### Looking through crystals of space group P4/mmm for a set band gap

The task is to find, among 8 crystals of space group P4/mmm, one with a band gap of 6.8 eV, give or take 0.2 eV. Each candidate is calculated in turn with r2SCANh in VASP. The crystal structures were relaxed beforehand with PBE.

We already know the mean atomic mass of all candidates. Here it is:

| candidate | mean atomic mass (u) |
|---|---|
| NaLuBiI | 133.46 |
| ScAlN2 | 24.99 |
| Sr2HfTiO6 | 49.76 |
| Rb5ICl4 | 69.60 |
| Li2ClF | 17.08 |
| NaLaBiI | 124.44 |
| K2ClF | 33.16 |
| Na2ClF | 25.11 |

Past calculations on crystals of space group P4/mmm point to a trend. A higher mean atomic mass mostly comes with a smaller band gap. This guides the choice of candidates.

The first candidate is Li2ClF. Its band gap comes out at 8.1 eV.

The result is too high. The next pick is Na2ClF, with a higher mean atomic mass of 25.11 u. It returns 6.8 eV.

That makes this crystal the answer. It took two runs to find it.